The question was at which strain along [100] under uniaxial stress the transverse strain of V2PtP2Br2 (C2/m) comes to 0.78 %, within 0.08 %. We answered it with PBE calculations in CP2K. No setting other than -2, -1, +1 and +2 % is accessible to the calculations.

The starting point was +2 %, which gave -0.70 %. So far the result is too low. It is known that a crystal that is stretched in one direction usually shrinks across it. The search therefore moves to -1 %. There the value is 0.39 %. A linear estimate from the last two runs places the target near -2.1 %. We used the nearest available setting, -2 %, and obtained 0.80 %. This lies within the tolerance of the target value. No further runs are needed.